### A crystal with a given formation energy among crystals that contain aluminium

The aim is to find, among 16 crystals that contain aluminium, one with a formation energy of −0.569 eV/atom ± 0.050 eV/atom. Candidates are calculated one by one with r2SCAN in VASP. Earlier calculations give the mean nearest-neighbour distance for each candidate. These values are listed below.

| candidate | structure | mean nearest-neighbour distance (Å) |
|---|---|---|
| Al4SbAs3 | Pm-3m | 2.6988 |
| AlGa2InP4 | Amm2 | 2.3847 |
| Al3Pt | R-3m | 2.6390 |
| AlAgTeS | C2 | 2.4536 |
| ZrHfAlN3 | P3m1 | 2.1457 |
| Al7Cu2Ru5 | P4/mmm | 2.5558 |
| Al3Ga2In2P7 | I-4m2 | 2.3973 |
| AlCuRu | Imma | 2.4813 |
| AlAgSe2 | P-4m2 | 2.4712 |
| AlIn3AsN3 | Pm | 2.0951 |
| Al5GaN6 | P4/mmm | 2.0114 |
| AlGa2AsP2 | P3m1 | 2.3789 |
| AlAuTe2 | P-3m1 | 2.8830 |
| Al4GaIr5 | P4/mmm | 2.5973 |
| AlGaIn8Sb10 | Cm | 2.7678 |
| Al4Cu4Se7S | Imm2 | 2.3640 |

Among crystals that contain aluminium, earlier results link a larger mean nearest-neighbour distance to a higher formation energy in most cases. We use this to choose.

A first calculation on AlGa2InP4 gives −0.518 eV/atom. To bring the value down, a crystal with a smaller mean nearest-neighbour distance is chosen. This is Al4Cu4Se7S (2.3640 Å), which gives −0.771 eV/atom. Too low. Next is AlGa2AsP2, whose mean nearest-neighbour distance is larger at 2.3789 Å. The result is −0.566 eV/atom. This is the crystal sought. The search ends after three runs.